Among 11 tin-doped crystals, one with a maximum gap near the Fermi level of 1.768 eV ± 0.100 eV is to be found. r2SCAN calculations in VASP are made for one candidate at a time.

The distance to the site's neighbours of each candidate, known from earlier calculations, is listed in the table below.

```json
[
  {"candidate": "GaP", "crystal structure": "wurtzite", "defect": "Sn-doped, cell of 36 atoms", "mean distance to neighbours (Å)": 2.528},
  {"candidate": "ScAl2InN4", "crystal structure": "I-4", "defect": "Sn-doped, cell of 32 atoms", "mean distance to neighbours (Å)": 2.179},
  {"candidate": "Ga3Sb2As", "crystal structure": "I-4m2", "defect": "Sn-doped, cell of 30 atoms", "mean distance to neighbours (Å)": 2.637},
  {"candidate": "Al3GaSb3As", "crystal structure": "R3m", "defect": "Sn-doped, cell of 32 atoms", "mean distance to neighbours (Å)": 2.819},
  {"candidate": "Al2Ga4As3P3", "crystal structure": "Pm", "defect": "Sn-doped, cell of 24 atoms", "mean distance to neighbours (Å)": 2.575},
  {"candidate": "SiGe3", "crystal structure": "P3m1", "defect": "Sn-doped, cell of 36 atoms", "mean distance to neighbours (Å)": 2.577},
  {"candidate": "Ga2B3N5", "crystal structure": "Cm", "defect": "Sn-doped, cell of 30 atoms", "mean distance to neighbours (Å)": 2.050},
  {"candidate": "AlS", "crystal structure": "–", "defect": "Sn-doped, sheet, cell of 36 atoms", "mean distance to neighbours (Å)": 2.558},
  {"candidate": "Mg2Al3GaO8", "crystal structure": "Cm", "defect": "Sn-doped, cell of 28 atoms", "mean distance to neighbours (Å)": 2.254},
  {"candidate": "SiGeO4", "crystal structure": "P-42_1m", "defect": "Sn-doped, cell of 24 atoms", "mean distance to neighbours (Å)": 1.999},
  {"candidate": "Na3Sb", "crystal structure": "P6_3/mmc", "defect": "Sn-doped, cell of 24 atoms", "mean distance to neighbours (Å)": 3.313}
]
```

The candidates were chosen with the help of a trend seen in earlier results for tin-doped crystals: where the distance to the site's neighbours is larger, the maximum gap near the Fermi level is mostly smaller.

A first calculation for Sn-doped ScAl2InN4 yields 2.644 eV. Since the value is too high, a larger distance to the site's neighbours is looked for. Sn-doped GaP (2.528 Å) is chosen and gives 1.405 eV. Since the value is too low, a smaller distance to the site's neighbours is looked for. Sn-doped Mg2Al3GaO8 (2.254 Å) is chosen and gives 2.476 eV. Search outcome: no match. According to the guiding rule and the values computed so far, the wanted crystal should have a distance to the site's neighbours in the range 2.254 Å to 2.528 Å. No candidate left untested falls within this range. The closest value, 1.405 eV, was given by Sn-doped GaP.